### Screening crystals of two elements by Debye temperature

Target: a Debye temperature of 317.09 K, within 9.00 K, among 14 crystals of two elements. Candidates were calculated one by one with SevenNet-l3i5 in SevenNet.

Earlier calculations give the mean nearest-neighbour distance of each candidate:

| candidate | structure | mean nearest-neighbour distance (Å) |
|---|---|---|
| FeSi2 | P4/mmm | 2.3528 |
| ZnO | P6_3mc | 2.0036 |
| Ni2Cu3 | C2/m | 2.4972 |
| FePt3 | Cu3Au type | 2.7557 |
| TaNb | Cmmm | 2.8724 |
| Ni3Pd | Cu3Au type | 2.5798 |
| Co5Cu | C2/m | 2.4516 |
| Pd3Ir | Cu3Au type | 2.7805 |
| LiPd | R-3m | 2.6419 |
| Cu3Ru2 | R-3m | 2.5860 |
| Ta2C | CdI2 type | 2.1948 |
| Fe2Re | P6_3/mmc | 2.4334 |
| Hf8C5 | R-3m | 2.2727 |
| MgO | P6_3mc | 1.9965 |

Going by earlier results for crystals of two elements, candidates with a larger mean nearest-neighbour distance should mostly have a lower Debye temperature, so the choice is made on that basis.

Starting with FeSi2, we obtain 509.65 K. The value is too high, so the next candidate, Pd3Ir, has a larger mean nearest-neighbour distance (2.7805 Å). It yields 292.38 K. A straight line through the last two results puts the target at a mean nearest-neighbour distance of about 2.7319 Å. Of those left, FePt3 comes nearest (2.7557 Å), and it gives 325.25 K. So this is the one, and the search is complete after three runs.